Target: a mean nearest-neighbour distance of 1.839 Å for SnSiO4 (Cmmm), with a tolerance of 0.002 Å. We vary the biaxial strain in the (010) plane and calculate each case with PBEsol in VASP. The settings we can actually compute are -1.5, -0.75, 0, +0.75 and +1.5 %, and no others.

At -0.75 % the result is 1.827 Å. So far the result is too low. The physics helps here: stretching a crystal usually moves its atoms apart. Following that, we run 0 % and obtain 1.839 Å. This is close enough to 1.839 Å, within the tolerance. The search ends after two runs.